This search looks for the biaxial strain in the (0001) plane at which the Poisson's ratio of GaBAsN (P-6m2) comes to 0.244, within 0.003, using PBE+D3(BJ) in Quantum ESPRESSO 7.5. The search is limited to the settings -1, -0.5, 0, +0.5 and +1 %.

Starting at 0 %, the calculation gives 0.258.

To find the direction after a result above the target, we run at −0.5 % and obtain 0.271.

From a linear estimate on the last two points, the target lies at about +0.54 %. The run at the nearest setting, +0.5 %, gives 0.244.

With the result inside the tolerance around the target of 0.244, the search finishes after three runs.